The task is to find which of 9 crystals that contain aluminium reaches a minimum optical phonon frequency of 41.48 cm⁻¹ ±7.00 cm⁻¹. Candidates are run one by one with LDA in SIESTA.

For all candidates the mean atomic mass is known already:

| candidate | structure | mean atomic mass (u) |
|---|---|---|
| TiAlRu2 | Heusler | 69.25 |
| Al3Cu2 | P-3m1 | 41.61 |
| Al3AsN2 | I-4m2 | 30.65 |
| LiAl2AgSe4 | I-4 | 60.58 |
| LiAlS2 | I-42d | 24.51 |
| AlIn2SbP2 | I-4m2 | 73.39 |
| AlCd2AgSe4 | I-42m | 84.44 |
| AlB2 | P6/mmm | 16.20 |
| AlCuTe2 | P3m1 | 86.43 |

Earlier results for crystals that contain aluminium show that a higher mean atomic mass mostly goes with a lower minimum optical phonon frequency, which guides the choice here. First up: AlCd2AgSe4, giving 26.43 cm⁻¹. Fell short. Next, AlIn2SbP2, whose mean atomic mass is lower at 73.39 u, gives 43.66 cm⁻¹. It matches 41.48 cm⁻¹, which ends the search after two runs.